# Biaxial strain in the (001) plane needed for a given density in GeSiC2 (P-4m2)

Calculations with LDA, run in Quantum ESPRESSO, were used to find the biaxial strain in the (001) plane that brings the density of GeSiC2 (P-4m2) to 4.86 g/cm³, allowing a deviation of 0.01 g/cm³. For this question the available runs cover -2.25, -1.5, -0.75 and 0 % only.

A first calculation at 0 % returns 4.77 g/cm³. So far the result is too low. It is known that stretching a crystal usually lowers its density, so -0.75 % is the natural next step, and it gives 4.82 g/cm³.

Taking a straight line through the previous two runs, the target falls at about -1.35 %, and the closest setting that can be used, -1.5 %, produces 4.86 g/cm³. This result lies within the tolerance, and the search ends.